The goal here is to find the strain along [100] under uniaxial stress at which AlGaIn2SbAs3 (Cm) has a volume per atom of 26.023 Å³, within 0.040 Å³. We answer this with LDA, using CP2K. You may choose only among -4.5, -3, -1.5 and 0 %, since no other settings can be run.

A first calculation at 0 % yields 26.337 Å³.

We know that stretching a crystal usually gives it more volume. With the current value too high, this points to −3 % as the next setting, which gives 25.953 Å³.

Since the results at −3 % and 0 % lie on either side of the target, we try −1.5 %, which lies between them. This gives 26.140 Å³.

Here the search stops without success. The results for the neighbouring settings −3 % and −1.5 % fall on opposite sides of 26.023 Å³, and both miss the tolerance. The closer one is −3 %, at 25.953 Å³. A straight-line estimate between them gives about −2.4 %.